Using PBEsol in GPAW 26.7.0, runs at several settings of the biaxial strain in the (111) plane are made until the in-plane stress of Li3Sb (Fm-3m) lies within 0.200 GPa of -1.419 GPa. The available settings are limited to -2.4, -1.2, +1.2 and +2.4 %.

At +2.4 %, the first run yields 2.182 GPa. The value so far is too high. Since more stretching needs more tensile stress, the next setting is +1.2 %, which gives 1.157 GPa. The value moved toward the target without reaching it. A run further on, at -1.2 %, gives -1.297 GPa. The target value -1.419 GPa is reached within the tolerance, which ends the search.